The aim here is to find the biaxial strain in the (001) plane at which CoNi4Si10 (I4/mmm) has a strain normal to the plane of -1.4 %, within 0.3 %. The calculations use PET-OMat-S in UPET 0.3.1. Runs exist for -2, -1, +1 and +2 % and for no other settings.

At -1 %, the first result is 1.4 %. The value so far is too high. Since a crystal that is stretched in a plane usually gets thinner across it, the next setting to try is +2 %, which gives -2.5 %. The last two points, joined by a straight line, hit the target at about +1.2 %. At +1 %, the nearest setting on offer, the result is -1.3 %. With -1.3 % at +1 %, the target of -1.4 % is met after three runs.